At which biaxial strain in the (11-20) plane does the minimum direct gap of ScZnInO4 (R3m) reach 3.185 eV, within 0.008 eV? We answer this with mBJ calculations in VASP. The crystal structures had been relaxed beforehand with r2SCAN. Runs are only possible at the following settings: 0, +0.75, +1.5 and +2.25 %.

The search begins at +0.75 %, with a result of 3.294 eV. This is too high, and a single run does not show which way to go, so a second run follows at +2.25 %. It gives 3.189 eV. With the result inside the tolerance around the target of 3.185 eV, the search is complete.